The aim of this part was to find the biaxial strain in the (100) plane at which the mean nearest-neighbour distance of CaYPS (P4/mmm) reached 2.800 Å, within 0.002 Å. To answer this, calculations were run with PBEsol in VASP 6.6.1. The only settings at which runs could be carried out were -2.4, -1.6, -0.8 and 0 %.

At 0 %, the first calculation gave 2.803 Å.
At this point the value was too high. From physics, stretching a crystal usually moves its atoms apart. Following this, -0.8 % was run next and gave 2.799 Å.
This result was close enough to the target of 2.800 Å, and the search was stopped after two runs.